We want the biaxial strain in the (001) plane at which MgHgS2 (P-4m2) has a mean nearest-neighbour distance of 2.461 Å, to within 0.001 Å. To find it we run PBEsol in VASP 6.6.1 at several settings. Runs are possible only at -3.6, -2.4, -1.2 and 0 %.

A first calculation at 0 % yields 2.472 Å. Our last value was too high, and since stretching a crystal usually moves its atoms apart, we know where to look next. The run at -1.2 % gives 2.467 Å.

Drawing a straight line through the last two points puts the target near -2.6 %. So we go to -2.4 %, which gives 2.461 Å. That is within the tolerance, so the search ends here.